We look for the biaxial strain in the (0001) plane that brings the strain normal to the plane of Hf4WC5 (R-3m) to 0.4 % within 0.1 %, calculating with MACE-MPA-0 in MACE. Calculations are available only at the following settings: -1, -0.5, +0.5 and +1 %.

The first run, at −1 %, gives 0.7 %. The value so far is too high. Since a crystal that is stretched in a plane usually gets thinner across it, the next run moves to +0.5 %, which gives −0.3 %. The last two runs, joined by a straight line, point to roughly −0.55 %. The closest setting that can be used is −0.5 %, and it yields 0.3 %. With this the target of 0.4 % is met within the tolerance, and the search is complete.

The table below lists all runs described above, in the order in which they were carried out.

| strain (%) | normal strain (%) |
|---|---|
| −1 | 0.7 |
| 0.5 | −0.3 |
| −0.5 | 0.3 |